## Using the biaxial strain in the (0001) plane to bring the longitudinal speed of sound of BeCdSeS (P3m1) to a chosen value

We wanted to find the biaxial strain in the (0001) plane at which BeCdSeS (P3m1) had a longitudinal speed of sound of 4.693 km/s, give or take 0.008 km/s. For that we ran PBEsol in Quantum ESPRESSO. Only the settings -2.25, -1.5, -0.75 and 0 % are admissible for the calculations.

The first run, at -1.5 %, gave 4.643 km/s. The value was below the target, but a single point did not show the direction, so we tried 0 % next and got 4.528 km/s. Going by a straight line through the two latest results, the target sat at roughly -2.15 %. The closest setting on offer was -2.25 %, which came out at 4.696 km/s. This was close enough to 4.693 km/s, so no further runs were needed.

Here are all the runs we just went through, in the order we did them.

```json
[
  {"strain (%)": -1.5, "longitudinal speed of sound (km/s)": 4.643},
  {"strain (%)": 0, "longitudinal speed of sound (km/s)": 4.528},
  {"strain (%)": -2.25, "longitudinal speed of sound (km/s)": 4.696}
]
```